This search looked for the biaxial strain in the (001) plane at which CaS (rock salt) had a birefringence of 0.0035, within 0.0010. All runs used PBE in Quantum ESPRESSO. Runs were limited to -1.5, -0.75, 0, +0.75 and +1.5 %, and the answer was sought among these settings only.

The first run, at 0 %, gave 0.0000. This came out too low, but one run alone did not show the direction, so a second run followed at -0.75 %, giving -0.0067. That moved away from the target, and we turned to the other side with a run at +1.5 %, which gave 0.0112. The last two runs, joined by a straight line, pointed to about +0.53 %. The next run was therefore made at +0.75 %, the nearest available setting, and gave 0.0067. Both 0 % and +0.75 % were run, and their results bracketed 0.0035 without either falling inside the tolerance. The nearer one was +0.75 %, which gave 0.0067. Joining the two results by a straight line suggested that the target would be met at about +0.39 %.